## Searching among crystals that contain bromine for a target mean nearest-neighbour distance

Which of 12 crystals that contain bromine has a mean nearest-neighbour distance of 3.26 Å, within 0.03 Å? To answer this, candidates are calculated one after another with PBEsol in GPAW 26.7.0.

The mean atomic mass is already known for each candidate and is listed in the table below.

```
candidate      structure  mean atomic mass (u)
BaFe2P2Br2          C2/m                  67.3
RbPbI2Br            Pmmm                 125.3
Ca4SbBr2N          I-4m2                  57.0
Ge4P2IBr              Cm                  69.9
BaBiS2Br            I4mm                  98.1
CsRbSnI2Br4        I-4m2                 101.2
Cs2YAgBr6         P4/mmm                  94.2
Cs2AgSbBr6         Fm-3m                  97.5
CuPb2H4BrClO4       P4mm                  50.9
In2Ni3PBr            R3m                  73.8
MgAgHBr2            P2/m                  58.6
Ca2Si2As2PBr3         Cm                  55.7
```

The next candidate was chosen using a trend from earlier results for crystals that contain bromine: a higher mean atomic mass mostly goes with a larger mean nearest-neighbour distance.

The first candidate is BaBiS2Br, and its mean nearest-neighbour distance comes out as 2.91 Å. Because this is too low, we move to a higher mean atomic mass and calculate RbPbI2Br, whose mean atomic mass is 125.3 u. This gives 3.26 Å. This is within the tolerance, and the search ended after two runs with this crystal.